### The in-plane stress of NbPS4 (I-4) as a function of biaxial strain in the (001) plane

The target is an in-plane stress of -0.20 GPa for NbPS4 (I-4), within 0.02 GPa. We calculate with PBEsol in the unnamed plane-wave code to locate the biaxial strain in the (001) plane that gives it. Runs are available at -2, -1, +1 and +2 % and at no other setting.

The search begins at -1 %, which gives -0.10 GPa.

With the value too high, the study turns to the side that the physics favours, because more stretching needs more tensile stress. It runs -2 % and obtains -0.20 GPa. With this the search reaches -0.20 GPa within the tolerance and stops.